The target is an elastic constant C11 of 152.35 GPa, with a tolerance of 10.00 GPa, among 9 elemental crystals. Each candidate is calculated in turn with RPBE in GPAW.

The table below lists the volume per atom of each candidate, taken from earlier calculations.

| candidate | volume per atom (Å³) |
|---|---|
| Ru (fcc) | 13.992 |
| Al (fcc) | 16.810 |
| Ag (fcc) | 18.616 |
| Ni (fcc) | 11.121 |
| Ti (fcc) | 17.815 |
| Cu (fcc) | 12.512 |
| Ir (fcc) | 14.621 |
| Fe (bcc) | 11.803 |
| Si (diamond) | 20.873 |

Among elemental crystals, a larger volume per atom has mostly gone with a lower elastic constant C11 in earlier results, and the search uses this as a guide. First in line is Ni, with an elastic constant C11 of 256.77 GPa. That is too high, so a crystal with a larger volume per atom comes next: Ru, with 13.992 Å³. It gives 451.36 GPa. This does not fit the rule of thumb: the result for Ru is further from the target, showing that volume per atom alone does not settle it. The search continues. Since the value is above the target, a candidate with a larger volume per atom is chosen: Si, at 20.873 Å³. Its result is 148.90 GPa. With this result, the search has found its crystal.